**Which of the crystals of space group P-6m2 has the wanted maximum zone-centre phonon frequency without LO shift**

Candidates are 14 crystals of space group P-6m2. Want maximum zone-centre phonon frequency without LO shift at 243 cm⁻¹, within 20 cm⁻¹. SevenNet-0+D3(BJ) in SevenNet, one at a time. The table lists the bulk modulus for each candidate. These values come from earlier calculations.

```
candidate  bulk modulus (GPa)
Sc2GaInO6                 167
GaInS2                     37
Y2GaInO6                  156
Ga2TeSe                    27
CsCdCO3F                   58
AlGaBi2O6                 162
CrMoS4                     82
AlGaIn2O6                 182
MoTeSe                     63
ScNbAs2                   115
GaInTe2                    25
Lu4P2O3                   108
WMoTe2Se2                  63
GaInSe2                    32
```

Earlier results on crystals of space group P-6m2: bulk modulus and maximum zone-centre phonon frequency without LO shift mostly rise together. A higher bulk modulus usually means a higher maximum zone-centre phonon frequency without LO shift. This guides which candidate to try. First calculation, CsCdCO3F: 1423 cm⁻¹. Over target, so lower bulk modulus next. Candidate Ga2TeSe, bulk modulus 27 GPa. Result: 280 cm⁻¹. Linear estimate for bulk modulus: 26 GPa. GaInTe2 is closest among those left, with 25 GPa. Value 242 cm⁻¹. This crystal is the one we wanted. Search done after three runs.